Target: a volume per atom of 12.241 Å³ for ZrO2 (P2_1/c), within 0.020 Å³, set by biaxial strain in the (001) plane. Runs use PBE in VASP. Runs can be performed at -1.5, -0.75, 0, +0.75 and +1.5 % and at no other setting.

First run: 0 %, with 12.034 Å³. Because stretching a crystal usually gives it more volume, a value that is too low calls for a move to +1.5 %. That setting gives 12.235 Å³. The result is within the tolerance, so the search stops here, after two runs.